The uniaxial stress of ScAgSe2 (I4_1/amd) was calculated with MACE at the MACE-MPA-0 level for several values of the strain along [110] under uniaxial stress, until a value of -0.922 GPa was reached within 0.100 GPa. Runs can be performed only at the settings -2, -1, +1 and +2 %, and no intermediate values are accessible.

A value of 0.976 GPa resulted from the initial run at +2 %.
The value obtained so far was too high. Since more stretching needs more tensile stress, the search moved to +1 %, which gave 0.490 GPa.
Linear estimation from the last two runs gives approximately -1.9 %. The calculation was therefore performed at -2 %, the nearest setting available, and gave -0.982 GPa.
This is within the tolerance, and the search was therefore ended.